## Search for a target band gap among crystals of space group R-3m that contain sulfur

The target was a band gap of 2.251 eV, within 0.090 eV, and the candidates were 11 crystals of space group R-3m that contain sulfur. I calculated them one at a time with LDA in Quantum ESPRESSO. The table below lists the volume per atom of each candidate, taken from earlier calculations.

```
candidate   volume per atom (Å³)
CsLaS2                    30.486
NaInS2                    19.943
RbLaS2                    28.711
CdSn3Se2S2                23.226
NbS2                      18.520
KLaS2                     27.052
YTlS2                     24.172
Ba2SO                     25.077
TaS2                      18.537
SiPb3S8                   23.230
Sb2S3                     22.747
```

I relied on a trend seen in earlier results for crystals of space group R-3m that contain sulfur: a larger volume per atom mostly came with a larger band gap.

The first candidate was CdSn3Se2S2, and its band gap came out as 0.000 eV.

That was too low, so I took a crystal with a larger volume per atom next: CsLaS2, with a volume per atom of 30.486 Å³. It gave 2.205 eV.

With this crystal inside the tolerance, the search was complete after two runs.